This section determines the share of Zr replaced by Hf for which the Debye temperature of ZrN (rock salt) is 672.3 K within 8.0 K. All runs use PBEsol in Quantum ESPRESSO. Runs are available at 0, 25, 50, 75 and 100 % and at no intermediate or further settings.

The first calculation is done at 100 % and gives 509.5 K. With the first run at the edge of the range giving too low a value, the search could only move in one direction. 75 % was therefore used next and gave 538.4 K. Since the value moved toward the target but did not reach it, the next run is at 25 %, further in the same direction. It gives 617.0 K. The last step did not go far enough, although the direction was correct. The run at 0 % gives 673.8 K. This is within the tolerance, so the search ends after four runs. Interpolated between the calculated points, the setting for exactly 672.3 K is about 0.7 %.